### A numerical search through crystals that contain silicon for a wanted mean nearest-neighbour distance

Using Quantum ESPRESSO 7.5 with LDA, I determine which of 12 crystals that contain silicon has a mean nearest-neighbour distance of 2.3833 Å, to within 0.0300 Å, by calculating one candidate after another. The table lists the known mean atomic mass of each candidate.

| candidate | structure | mean atomic mass (u) |
|---|---|---|
| ScCoSi | Pnma | 43.99 |
| ZrMoSi2 | R-3m | 60.84 |
| RuSiO4 | I4_1md | 32.19 |
| YCo2Si2 | I4/mmm | 52.59 |
| ZrTiSiGe | Pm | 59.95 |
| SiO2 | I4_1/amd | 20.03 |
| ZrHf2Si2SnO12 | C2 | 45.28 |
| Ti3MoSi8 | Amm2 | 38.69 |
| SiC | Imm2 | 20.05 |
| ZrHfNi2Si4 | Pm | 62.43 |
| TaNbSi2 | Pmmm | 82.51 |
| MgSiO3 | Pbcn | 20.08 |

I guide the choice by a trend seen in earlier results for crystals that contain silicon: those with a higher mean atomic mass mostly have a larger mean nearest-neighbour distance.

1. The first candidate is ZrTiSiGe, which gives 2.5528 Å.
2. Too high. The next candidate has a lower mean atomic mass: YCo2Si2 (52.59 u). The result is 2.3716 Å.

With this crystal the target is met, and I end the search after two runs.